Which of the crystals of space group R3m meets the volume per atom requirement

Among 8 crystals of space group R3m, we look for one whose volume per atom equals 21.06 Å³ within 0.70 Å³. VASP calculates the volume per atom at the PBEsol level for one candidate at a time. We have the mean atomic mass for all candidates in advance, as listed here.

| candidate | mean atomic mass (u) |
|---|---|
| Ge2Sn5Pb3 | 136.04 |
| HfNbPb2O6 | 78.18 |
| LiSbSO | 44.19 |
| Zr4Te3SeS4 | 79.58 |
| Al2CoCu | 44.11 |
| MgSiSb2 | 73.98 |
| In7AsP6 | 76.04 |
| Al8Sb4AsP3 | 54.42 |

The choice draws on earlier results for crystals of space group R3m: where the mean atomic mass is higher, the volume per atom is mostly larger as well.

The first calculation, for Zr4Te3SeS4, returns a volume per atom of 26.28 Å³.

Above target. Next comes Al8Sb4AsP3, with a lower mean atomic mass (54.42 u), and the result is 24.97 Å³.

That is too high, so the next candidate has a lower mean atomic mass: Al2CoCu, at 44.11 u. It gives 12.99 Å³.

A straight line through the last two results puts the target at a mean atomic mass of about 51.06 u. The closest remaining candidate is LiSbSO, at 44.19 u, and it gives 15.79 Å³.

The search ends without a match. The results so far and the search rule put the wanted crystal at a mean atomic mass between 44.19 u and 54.42 u, but no untried candidate falls in that range. The closest result belongs to Al8Sb4AsP3, at 24.97 Å³.